**Biaxial strain in the (0001) plane required for a target minimum direct gap in TiSnPb2O6 (R3m)**

To find at which biaxial strain in the (0001) plane the minimum direct gap of TiSnPb2O6 (R3m) comes to 2.618 eV, within 0.010 eV, we ran calculations with PBE in VASP. Calculations can be run only at the following settings: -2, -1, 0, +1 and +2 %.

We start at 0 %, which gives 2.562 eV. This is too low, and one run alone does not show which way to go, so a second run is made at +1 %. It gives 2.494 eV.

The straight line through the last two points crosses the target at about -0.8 %. Running at -1 %, the closest available setting, gives 2.614 eV. That result is close enough to 2.618 eV, and the search stops.